For CoBC (P-6m2), the aim is a Fermi velocity of 1.963 ×10⁵ m/s within 0.005 ×10⁵ m/s. The pressure is varied, and each setting is calculated with PBE in VASP. The calculations are restricted to the following settings: 0, 1.5, 3 and 6 GPa.

Starting at 0 GPa, we obtain 1.915 ×10⁵ m/s. The starting setting was at one end of the range, and the value it produced is too low. This leaves only settings on one side to try. We therefore continue with 1.5 GPa, which yields 1.941 ×10⁵ m/s. Drawing a straight line through the two most recent points gives roughly 2.8 GPa for the target. The closest setting we can use is 3 GPa, and it yields 1.965 ×10⁵ m/s. This is within the tolerance of the target, so the search ends here.